Finding the strain along [1-100] under uniaxial stress that gives WN (WC type) its target uniaxial stress

The question for WN (WC type) is at which strain along [1-100] under uniaxial stress its uniaxial stress reaches -5.34 GPa, within 0.50 GPa. We answer it with r2SCAN calculations in VASP 6.6.1. The choice is restricted to the settings we can actually run, which are -1, -0.5, +0.5 and +1 %.

Starting point: +0.5 %, which gives 2.70 GPa.
So far the result is too high. We know that more stretching needs more tensile stress, so that points to -0.5 % as the next setting. It gives -2.58 GPa.
The straight line through the two most recent runs hits the target around -1.02 %. At -1 %, the nearest available setting, we get -5.21 GPa.
That is inside the tolerance, so the search stops here after three runs.